**Tuning the volume per atom of Ba2ZrSi2O8 (P4bm) by biaxial strain in the (001) plane**

We search for the biaxial strain in the (001) plane at which the volume per atom of Ba2ZrSi2O8 (P4bm) reaches 15.53 Å³ within 0.04 Å³, computing each run with PBE in Quantum ESPRESSO. The setup permits runs at -3, -1.5, 0, +1.5 and +3 %. No intermediate or further settings enter the calculation.

We begin with a run at 0 %. It gives 15.84 Å³. The current value is too high. Since stretching a crystal usually gives it more volume, the search moves to -1.5 %, which gives 15.62 Å³. The last step goes the right way but not far enough, so we continue to -3 %. It gives 15.40 Å³. No setting meets the tolerance. The results for -3 % and -1.5 %, which are neighbours, bracket the target of 15.53 Å³. We report -1.5 %, with 15.62 Å³, as the closest, and linear interpolation places the target near -2.1 %.